### Searching crystals of space group P4/mmm for a wanted formation energy

Using PBEsol in GPAW 26.7.0, the formation energy was calculated for one candidate at a time, to find which of 10 crystals of space group P4/mmm reaches 0.4047 eV/atom, within 0.0500 eV/atom.

For reference, here is the mean nearest-neighbour distance of every candidate, taken from previous calculations.

| candidate | mean nearest-neighbour distance (Å) |
|---|---|
| TiCu2Au | 2.63 |
| CdSnSe2 | 2.88 |
| HfWN2 | 2.20 |
| CuSiSb2 | 2.92 |
| NbAl5Ni4 | 2.51 |
| CsNa3 | 3.81 |
| BaNb2PbO6 | 2.19 |
| MgGeTeSe | 2.84 |
| KAgCl2 | 2.88 |
| CuPbTe2 | 2.94 |

Earlier data on crystals of space group P4/mmm point the way here. Those with a larger mean nearest-neighbour distance mostly show a higher formation energy.

The first candidate is TiCu2Au, whose formation energy comes out at -0.1099 eV/atom.

Below the target, so the search turns to a larger mean nearest-neighbour distance. For CuSiSb2, with a mean nearest-neighbour distance of 2.92 Å, the result is 0.3762 eV/atom.

That settles it. This crystal is the one looked for, after two runs in total.